Here we look for a biaxial strain in the (0001) plane that brings the volume per atom of WSi2 (P6_222) to 13.98 Å³. The tolerance is 0.02 Å³. The runs use PW91 in ABINIT. Pick from 0, +0.8, +1.6 and +2.4 %. Those are the only settings we can run.

At 0 %, the first run gives 13.69 Å³.

With the value too low, we look to what we know: stretching a crystal usually gives it more volume. This points to +0.8 %, which gives 13.84 Å³.

Using a straight line through the last two runs, we expect the target near +1.55 %. The closest setting is +1.6 %, and it gives 13.98 Å³.

That is within the tolerance, so the search stops here.